We vary the thickness of a hydrogen-capped film with (311) faces for Si (diamond). The goal is a minimum direct gap of 2.174 eV, within 0.040 eV. The calculations use r2SCAN in the unnamed code. Only a fixed set of settings is available. These are 6.6, 9.8, 13.1 and 16.4 Å.

We begin with 9.8 Å. This gives 1.702 eV. The result is below the target. We do not yet know the direction. A second run at 6.6 Å gives 2.147 eV. The result agrees with 2.174 eV within the tolerance. The search ends after two runs.